Finding the biaxial strain in the (110) plane that gives Ba2ZrSnO6 (P4/mmm) the strain normal to the plane we want

Which biaxial strain in the (110) plane gives Ba2ZrSnO6 (P4/mmm) a strain normal to the plane of -0.672 %, to within 0.100 %? We find out by calculating with PBEsol in SIESTA. We can only run calculations at -2.4, -1.2, +1.2 and +2.4 %, so those are the settings we have to work with.

Our first try is at -1.2 %, and it comes out at 0.690 %. Right now we are too high. Here the physics helps: a crystal that is stretched in a plane usually gets thinner across it. That points us to +1.2 %, which gives -0.639 %. Close enough: the result sits within the tolerance, so the search ends here.